Biaxial strain in the (001) plane needed for the target strain normal to the plane of Lu2CdS4 (spinel)

This report tracks a search for the biaxial strain in the (001) plane that brings the strain normal to the plane of Lu2CdS4 (spinel) to −1.16 % within 0.20 %, using MACE-MPA-0 in MACE 0.3.16. The available settings are limited to -1.6, -0.8, +0.8 and +1.6 %.

Run 1 at −1.6 % gives 1.96 %. The value so far is too high. Since a crystal that is stretched in a plane usually gets thinner across it, the next run used −0.8 %, which gave 0.99 %. The last two runs, joined by a straight line, point to about +0.97 %. The nearest setting available is +0.8 %, which gives −1.03 %. The result meets the target of −1.16 % within tolerance, and the search is complete.